Here 9 films that contain scandium are searched for an ionisation energy of 5.31 eV, within 0.09 eV, with one candidate at a time calculated by PBE in SIESTA. Before these calculations, the structures were relaxed with another method, PBEsol. The table below summarises the band gap of the candidates, known from earlier calculations.

| candidate | crystal structure | film | band gap (eV) |
|---|---|---|---|
| ScAlInN3(11-20) | P3m1 | 6.2 Å | 0.4 |
| ScAlN2(001) | I4_1/amd | 8.3 Å | 1.3 |
| Y2Sc2InN5(110) | I4mm | 9.4 Å | 0.9 |
| LaScO3(001) | Pnma | 5.6 Å | 3.5 |
| Sc2O3(11-20) | P-3m1 | 10.1 Å | 3.2 |
| ScAl2N3(10-10) | – | 8 Å, Sc at the surface | 1.9 |
| ScGaHgO4(11-20) | R3m | 5.0 Å | 2.5 |
| YSc2In3N6(100) | – | 10 Å, Y at the surface | 0.3 |
| ScTlSe2(11-20) | R-3m | 3.9 Å | 2.1 |

For films that contain scandium, earlier results indicate that the ionisation energy is mostly higher where the band gap is larger. The search uses this as a guide.

To begin with, ScGaHgO4(11-20) is calculated and yields 6.29 eV. Too high a result calls for a smaller band gap, and ScAlN2(001), with 1.3 eV, gives 3.67 eV. Taking a straight line through the last two results, a band gap of about 2.1 eV should meet the target. This makes ScTlSe2(11-20), at 2.1 eV, the next choice, and it gives 5.39 eV. The crystal thus meets the target within the tolerance, and the search ended.